This memo tracks a search through 14 crystals with the spinel structure for a lattice parameter a of 10.605 Å, within 0.080 Å. Each candidate is run separately with PBEsol in VASP. For reference, the known values of mean atomic mass are:

```
candidate	mean atomic mass (u)
MnGa2O4	36.9
In2FeO4	49.9
ZnFe2O4	34.4
Na2WO4	42.0
Ni2SiO4	29.9
Sc2ZnS4	40.5
CuRh2O4	47.6
CuRh2Se4	83.6
V2CuS4	42.0
ZnRh2O4	47.9
ZnAl2Se4	62.2
ZnCr2S4	42.5
ZnGa2O4	38.4
MgIn2O4	45.4
```

The choice is guided by earlier results for crystals with the spinel structure, where a higher mean atomic mass usually came with a larger lattice parameter a. Starting with Na2WO4, we get a lattice parameter a of 9.122 Å. The result is below target, so a higher mean atomic mass is called for. ZnAl2Se4 has 62.2 u and comes out at 10.557 Å. The search is done, since this crystal is the match. Total: two runs.